Finding the number of layers that gives GaSe (P-6m2) a target band gap

Using GLLB-SC in GPAW 26.7.0, we looked for the number of layers at which the band gap of GaSe (P-6m2) equals 2.4 eV to within 0.1 eV. The crystal structures used here had been relaxed beforehand with PBE+D3(BJ). Only the settings 1, 2, 3 and 4 layers are available for runs, so the search is limited to these.

The search begins at 1 layer, where the value is 3.3 eV. Since the extreme setting we began with gave a value that was too high, the search could only proceed in one direction. Running 3 layers next gave 2.1 eV. Since the results at 1 layer and 3 layers bracket the target, we try 2 layers, which lies between them, and get 2.4 eV. This lies within the tolerance of the target, so the search ends here, after three runs.